**Selecting from crystals of space group P4mm by elastic constant C12**

rev-vdW-DF2 calculations in VASP 6.6.1, one candidate at a time, are used to find which of 9 crystals of space group P4mm has an elastic constant C12 of 70.04 GPa to within 1.00 GPa.

The candidates and their mean nearest-neighbour distances, as found in earlier calculations, are as follows.

```
candidate  mean nearest-neighbour distance (Å)
MgPbO2                                   2.105
ZnSnTe2                                  2.839
GeSnO2                                   2.136
PbTiO3                                   2.013
SnPbO2                                   2.259
ZnPbO2                                   2.118
Fe2SeS                                   2.194
BaSnO2                                   2.354
Ni2SeS                                   2.241
```

Earlier results for crystals of space group P4mm show that those with a larger mean nearest-neighbour distance mostly have a lower elastic constant C12. This guides the choice of the next candidate. Starting with MgPbO2: 86.68 GPa. To bring the value down, SnPbO2 is chosen for its larger mean nearest-neighbour distance (2.259 Å). Result: 75.36 GPa. A linear estimate puts the target at a mean nearest-neighbour distance of about 2.331 Å. BaSnO2 comes nearest with 2.354 Å and yields 82.39 GPa. The result for BaSnO2 moved away from the target, against the rule of thumb. Mean nearest-neighbour distance is not all that counts. The search continues. To bring the value down, ZnSnTe2 is chosen for its larger mean nearest-neighbour distance (2.839 Å). Result: 70.65 GPa. This crystal matches the target within the tolerance, which ends the search after four runs.